Our task is to find, among 14 crystals that contain tin, a crystal whose effective electron mass is 0.20 mₑ, within 0.03 mₑ. Each candidate is calculated in turn with PBE, using the unnamed plane-wave code.

Earlier calculations give the following values of band gap for the candidates.

| candidate | band gap (eV) |
|---|---|
| Rb2SnBrCl5 (I4mm) | 2.17 |
| HfSnPb2O6 (Pmm2) | 2.24 |
| SrSn2PbO6 (P4/mmm) | 1.06 |
| MgGeSn2O6 (R3) | 1.95 |
| Mg2SiGeSn2O10 (Cm) | 1.84 |
| TiSnPb2O6 (P4mm) | 2.07 |
| GeSn3F8 (C2) | 3.44 |
| LiSn2BiO6 (P4/mmm) | 1.60 |
| MgSi2SnO7 (C2) | 3.35 |
| SiGe3Sn4O16 (Imm2) | 0.99 |
| SiGe2Sn3N8 (Cm) | 0.44 |
| Si14Ge4SnC (P1) | 0.36 |
| Ti2GeSnO8 (Immm) | 1.49 |
| BaSnO3 (cubic perovskite) | 0.48 |

To choose the next candidate, we use a trend seen in earlier results for crystals that contain tin: where the band gap is larger, the effective electron mass is mostly larger as well. Our first candidate, HfSnPb2O6, has an effective electron mass of 0.44 mₑ. Too high, then, and so the next candidate should have a smaller band gap. We take SrSn2PbO6 (1.06 eV) and find 0.22 mₑ. That is close enough to the target of 0.20 mₑ, so this crystal is our answer.